The question here is which share of Lu replaced by Hf sets the density of LuB2 (P6/mmm) to 10.441 g/cm³, within 0.070 g/cm³, and we answer it with PBEsol calculations in VASP 6.6.1. Only the settings 0, 33.3, 66.7 and 100 % are open to calculation.

The search begins at 100 %, where the result is 11.384 g/cm³. A first result above the target at the outermost setting leaves only one direction open. The search therefore turns to 33.3 % and finds 10.468 g/cm³. The value falls within the tolerance, and the search concludes here.